Goal: find the thickness of a film with (11-20) faces that gives GaCuO2 (R-3m) an electron affinity of 3.73 eV, to within 0.01 eV. Method: r2SCAN+D4 in the unnamed code. The setting is limited to a fixed set. It can take 4.5, 5.9, 7.4 and 8.9 Å, and nothing in between.

The first run is at 8.9 Å. It gives 3.71 eV. As the first run was made at an end of the range and fell short, there is just one direction left to explore. Trying 5.9 Å gives 3.79 eV. The results at 5.9 Å and 8.9 Å bracket the target. We try 7.4 Å, which lies between them. The value is 3.74 eV. The result lies within the tolerance, so the search is over.